At which thickness of a film with (100) faces does the density of states near the Fermi level of OsB2 (Pmmn) reach 0.411 states/eV per atom, within 0.008 states/eV per atom? This is determined by calculations with PBEsol in ABINIT 10.8.3. The available settings are limited to 4.3, 5.7, 7.2 and 8.6 Å.

Starting at 7.2 Å, a value of 0.315 states/eV per atom is found. This is too low. The direction is not known from one run, so a second run is made at 4.3 Å. It gives 0.408 states/eV per atom. This meets the target of 0.411 states/eV per atom within the tolerance. No further runs were made.